# TiO2 (P3_221): setting the band gap by varying the biaxial strain in the (0001) plane

At which biaxial strain in the (0001) plane does the band gap of TiO2 (P3_221) come to 5.656 eV, within 0.004 eV? This was determined from PBE0 calculations in VASP 6.6.1. Prior to these calculations, the geometries were relaxed using another method, PBE. It should be kept in mind that calculations are possible at -1.6, -0.8, 0, +0.8 and +1.6 % and at no other settings.

A first calculation was made at 0 %, giving 5.627 eV. This is too low, and from one run the direction to go is not known, so a second run is made at +1.6 %. It gives 5.573 eV.

A straight line through the last two runs reaches the target at about −0.86 %. The nearest available setting is −0.8 %, which gives 5.645 eV. The change was in the right direction but too small, so the next run was made further on, at −1.6 %. This gives 5.658 eV. That lies within the tolerance, and no further runs were needed.